Biaxial strain in the (001) plane and the volume per atom of CaMgAsI (Pmm2)

This section determines the biaxial strain in the (001) plane at which the volume per atom of CaMgAsI (Pmm2) reaches 36.153 Å³, within 0.020 Å³. The question is answered by calculations with PBEsol in VASP 6.6.1. The set of permitted settings comprises 0, +1, +2 and +3 % and nothing beyond these.

The first run, at +3 %, gives 36.230 Å³.

It is known that stretching a crystal usually gives it more volume. As the value at this stage is too high, the search proceeds to +2 %, which gives 36.111 Å³. The target of 36.153 Å³ is bracketed by the results for +2 % and +3 %, which are neighbours among the available settings, and neither is within the tolerance. The setting +2 % comes nearest, with 36.111 Å³, and a straight-line interpolation suggests that the target corresponds to about +2.4 %.